## Finding the biaxial strain in the (001) plane that gives Mo4Se3S5 (Pm) a target band gap

The task is to find the biaxial strain in the (001) plane at which Mo4Se3S5 (Pm) has a band gap of 0.810 eV, within 0.007 eV. Calculations with PBE+D3(BJ) in VASP 6.6.1 provide the answer. You can run the calculation only at -2.4, -1.6, -0.8 and 0 %.

You start at 0 % and obtain 0.738 eV.

Since the first run sits at an end of the available range and falls short of the target, the search continues on the one side that is left. The next run uses -1.6 % and gives 0.789 eV.

From a linear estimate, the target lies at about -2.26 %. You run the nearest setting, -2.4 %, which gives 0.822 eV.

The target of 0.810 eV lies between the results for -2.4 % and -1.6 %, which are neighbours among the available settings. Neither result falls within the tolerance, so the search ends without a match. The closest is -2.4 % with 0.822 eV, and linear interpolation puts the target at about -2.11 %.